## Candidates from crystals that contain silver for a given formation energy

Goal: among 8 crystals that contain silver, find one with a formation energy of -0.526 eV/atom (tolerance 0.040 eV/atom). Each candidate is calculated separately in VASP at the PBEsol level.

For each candidate the table gives the mean atomic mass, which is known beforehand.

| candidate | structure | mean atomic mass (u) |
|---|---|---|
| Cu3AgGe2S6 | P1 | 53.0 |
| InCuAg | Imma | 95.4 |
| Ag4Ru | I4/m | 106.5 |
| Cu5AgSn2 | Pmm2 | 82.9 |
| Na3AgO | Pm-3m | 38.6 |
| Ag2Mo5 | Fmmm | 99.4 |
| AgMo | WC type | 101.9 |
| MgSc2AlAg4 | P4/nmm | 71.6 |

Earlier results for crystals that contain silver show that those with a higher mean atomic mass mostly have a higher formation energy. This guides the choice.

First candidate: AgMo, with a formation energy of 0.495 eV/atom.

The result is above target. Next comes Na3AgO, whose mean atomic mass is lower at 38.6 u, and it gives -0.630 eV/atom.

The result lies below the target. The next candidate therefore has a higher mean atomic mass: Cu3AgGe2S6, at 53.0 u, which gives -0.323 eV/atom.

Nothing found. The rule and the results so far put the wanted mean atomic mass between 38.6 u and 53.0 u. No candidate left untried lies in that window. Nearest was Na3AgO, at -0.630 eV/atom.